Problem: which of 12 crystals that contain magnesium has an effective hole mass of 0.304 mₑ, within 0.040 mₑ? The effective hole mass is calculated with PBE in the unnamed code, one candidate at a time.

For each candidate, the band gap is already available from previous calculations:

```
candidate           band gap (eV)
Mg3Cd3Se5S (P3m1)             1.1
Mg6TeSe4S (P3m1)              1.5
Mg4Cu4AsP3 (P-43m)            0.5
MgHgS2 (P-4m2)                1.1
LiMgP (P-62m)                 0.3
Mg6ZnS7 (R-3m)                1.9
Mg2ZnCdS4 (Cm)                2.2
Mg3CdO4 (Pm)                  1.8
MgNb2Pb3O9 (P-3m1)            2.6
Mg2ZnGeO4 (R3m)               1.7
MgO (rock salt)               4.5
MgZnSe2 (R3m)                 1.5
```

The choice is guided by earlier results for crystals that contain magnesium: in these, a larger band gap mostly comes with a larger effective hole mass. The search begins with Mg2ZnCdS4, which gives 0.571 mₑ. Since the value exceeds the target, we move to a smaller band gap and take Mg2ZnGeO4, whose band gap is 1.7 eV. The result is 2.417 mₑ. The rule of thumb fails for Mg2ZnGeO4, whose result moved away from the target. So the band gap is not sufficient as a guide, and the search proceeds. To lower the result, LiMgP is taken next, with a smaller band gap of 0.3 eV. It gives 0.331 mₑ. The result is within the tolerance, so this is the crystal that was looked for.